This page records a search among 14 crystals of space group R-3m for a density of 2.5 g/cm³, with a tolerance of 0.4 g/cm³. Each candidate is calculated in turn with PET-OMAD-S in UPET. The table below gives the mean atomic mass of each candidate, which is already known.

```
candidate   mean atomic mass (u)
Ni3O2                         42
Nb3W                         116
Ge3SnSe2S6                    57
GaCuTe2                       97
Hf3Nb2CN4                     79
YAlN2                         36
K4PI                          52
Sc2TiB6                       23
NaAu4Sb2                     151
TlBiS2                       119
ZrHfSe4                       98
RbCd4As3                      95
KN3                           20
NbVC2                         42
```

Earlier results for crystals of space group R-3m show that those with a higher mean atomic mass mostly have a higher density, which guides the choice. A first calculation, for KN3, yields a density of 1.7 g/cm³. The value falls short of the target, which points to a higher mean atomic mass. The next candidate is YAlN2, with 36 u, giving 5.3 g/cm³. The last two results, taken on a straight line, reach the target at a mean atomic mass of approximately 24 u. The candidate closest to this value is Sc2TiB6 (23 u), for which the result is 4.0 g/cm³. Across three runs, nothing turned up. The results and the search rule together point to a mean atomic mass somewhere between 20 u and 23 u, and no remaining candidate has a value there. Of those calculated, KN3 came closest, with 1.7 g/cm³.